For In2SeS (single layer), we vary the biaxial strain in its plane and calculate the film height with LDA in VASP until it meets 5.26 Å, within 0.01 Å. Only the settings -1.2, 0, +1.2 and +2.4 % are available for runs.

At 0 %, the first calculation yields 5.21 Å.

To find the direction after a result below the target, we run at -1.2 % and obtain 5.26 Å. That is within the tolerance, which ends the search after two runs.